We look for the biaxial strain in the (11-20) plane that brings the in-plane stress of NaLiTaNbO6 (R3) to 4.652 GPa, with a tolerance of 0.600 GPa. The calculations use PBE as implemented in VASP 6.6.1. Runs are only possible at the following settings: -3, -1.5, +1.5 and +3 %.

We start at −1.5 %, which gives −3.466 GPa. It is well established that more stretching needs more tensile stress. With the current value too low, the sensible next choice is +1.5 %, and it yields 2.693 GPa. From a linear estimate based on the last two runs, the target lies at about +2.5 %. Running at +3 %, the nearest available setting, yields 4.719 GPa. That is within the tolerance, so the search stops here.